At which thickness of a film with (110) faces does the band gap of InP (zinc blende) reach 1.57 eV, within 0.05 eV? Answered by HSE06@PBE calculations in GPAW 26.7.0. All structures had been relaxed with PBE before these calculations. The settings are limited to 4.2, 8.4, 12.6 and 16.8 Å.

Start at 8.4 Å, giving 1.81 eV. Too high, and the direction is not yet known, so a second run at 4.2 Å: 2.45 eV.

The step went the wrong way, so next is 16.8 Å on the other side: 1.47 eV. Target bracketed by 8.4 Å and 16.8 Å. Run at 12.6 Å, between them: 1.59 eV. This is within tolerance, and the search ends after four runs.